The aim here is to find the thickness of a film with (010) faces at which the electron affinity of CaF2 (Pmc2_1) reaches 1.628 eV, within 0.010 eV. This is done with calculations using HSE06@PBE in GPAW. A separate method, r2SCAN, was used to relax the crystal structures before these calculations were made. It should be kept in mind that runs are possible only at 4.2, 8.3, 12.5 and 16.7 Å.

A first run is made at 8.3 Å, and it gives 1.743 eV. So far the value is too high, and one run cannot tell which way to go. The second run, at 4.2 Å, gives 1.994 eV. Because the last step was in the wrong direction, 12.5 Å, on the opposite side, is tried next. It gives 1.664 eV. The change went the right way without reaching the target. Going further, to 16.7 Å, gives 1.635 eV. This meets the target of 1.628 eV within the tolerance, and the search ends.

The table below lists all the runs described above, in the order in which they were made.

| thickness (Å) | electron affinity (eV) |
|---|---|
| 8.3 | 1.743 |
| 4.2 | 1.994 |
| 12.5 | 1.664 |
| 16.7 | 1.635 |